To identify a crystal with a band gap of 1.5 eV (tolerance 0.1 eV) among 12 crystals of space group R3m, candidates were calculated sequentially with WC in SIESTA 5.4.2.

Values of formation energy for each candidate, from earlier calculations, are listed below.

<table>
<tr><th>candidate</th><th>formation energy (eV/atom)</th></tr>
<tr><td>Zn3Cd2Se2S3</td><td>-0.63</td></tr>
<tr><td>In2AsP</td><td>-0.20</td></tr>
<tr><td>Ge2SiN4</td><td>-0.55</td></tr>
<tr><td>ZnPbSeS</td><td>-0.49</td></tr>
<tr><td>AlIn6As3P4</td><td>-0.23</td></tr>
<tr><td>Be3Hg2SeS4</td><td>-0.54</td></tr>
<tr><td>Mg2ZnCdO4</td><td>-2.09</td></tr>
<tr><td>YInN2</td><td>-0.94</td></tr>
<tr><td>Al2AsP</td><td>-0.53</td></tr>
<tr><td>BaTiO3</td><td>-3.39</td></tr>
<tr><td>Ga2AsP</td><td>-0.35</td></tr>
<tr><td>Ga5Sb4As</td><td>-0.14</td></tr>
</table>

The selection uses a trend from earlier results for crystals of space group R3m: where the formation energy is higher, the band gap is mostly smaller.

The search starts with Be3Hg2SeS4, which gives 0.0 eV. The result falls short of the target. The next candidate has a lower formation energy: Mg2ZnCdO4 (-2.09 eV/atom), which gives 1.5 eV. The result matches the target, which identifies this crystal as the one sought and ends the search.